The question to be answered is at which biaxial strain in the (0001) plane the volume per atom of AlW3C2 (P6_3/mmc) reaches 12.35 Å³, within 0.01 Å³. It is answered by calculations with LDA in GPAW. The settings at which a calculation may be performed are restricted to 0, +0.75, +1.5 and +2.25 %.

A starting value of 12.06 Å³ is obtained at 0 %.

The next setting is fixed by the observation that stretching a crystal usually gives it more volume. As the present value is too low, the run is made at +0.75 %. It gives 12.16 Å³.

A straight line through the last two runs reaches the target at about +2.18 %. The nearest available setting is +2.25 %, which gives 12.35 Å³.

This is within the tolerance, and the search is ended.

The table below lists the runs described above, in the order in which they were performed.

<table>
<tr><th>strain (%)</th><th>volume per atom (Å³)</th></tr>
<tr><td>0</td><td>12.06</td></tr>
<tr><td>0.75</td><td>12.16</td></tr>
<tr><td>2.25</td><td>12.35</td></tr>
</table>